We look for the biaxial strain in the (001) plane that brings the band gap of AlGa2As3 (I-4m2) to 0.216 eV, within 0.020 eV, using PBE calculations in Quantum ESPRESSO 7.5. Each candidate setting must come from this list: 0, +1, +2 and +3 %.

We start at 0 % and obtain 0.637 eV. No setting lies past the first one, and that first run gives a value that is too high. The search therefore turns to the remaining side and tries +2 %, which produces 0.357 eV.

A straight line through the last two runs reaches the target at about +3.0 %. The nearest available setting is +3 %, and it gives 0.218 eV. That is within the tolerance, so the search stops here.

The table that follows brings the runs together in the order in which we performed them.

```
strain (%)  band gap (eV)
0                   0.637
2                   0.357
3                   0.218
```